Among 12 crystals that contain silver, one is sought with an elastic constant C12 of 81 GPa, within 2 GPa. Since each elastic constant C12 must be calculated with MACE-MPA-0 in MACE, the candidates are taken one by one. Values of the volume per atom from earlier calculations are available for all candidates and are listed below.

| candidate | structure | volume per atom (Å³) |
|---|---|---|
| Ga3Ag2 | P-3m1 | 19.65 |
| InNi2Ag | F-43m | 15.04 |
| Ag3SbO4 | P-43n | 16.01 |
| NaAgBrCl | R3m | 24.77 |
| CuAg | R-3m | 15.24 |
| AlCu2Ag | Heusler | 14.12 |
| CaAg4As2 | R-3m | 20.26 |
| Ti2CuAg | P4mm | 15.94 |
| Ag3Ru | Cu3Au type | 17.08 |
| Ni3Ag3Sb2 | P4mm | 16.51 |
| V3Zn8Ag | P4/mmm | 14.51 |
| In2AgAuO4 | P-6m2 | 15.57 |

Since earlier results for crystals that contain silver show that a larger volume per atom mostly comes with a lower elastic constant C12, the candidates are chosen with this in mind.

The search opens with In2AgAuO4. Its elastic constant C12 is 60 GPa. The value is below the target, which points to a smaller volume per atom. Accordingly, AlCu2Ag (volume per atom 14.12 Å³) is calculated and gives 115 GPa. A straight line through the last two results puts the target at a volume per atom of about 15.02 Å³. Of the remaining candidates, InNi2Ag comes nearest (15.04 Å³), and it gives 124 GPa. Against expectation, the result for InNi2Ag is further from the target than before. Other factors besides the volume per atom must play a role. We continue. Since the value lies above the target, CuAg follows, with its larger volume per atom of 15.24 Å³. It yields 81 GPa. Since this is within the tolerance, this crystal is the one that was looked for.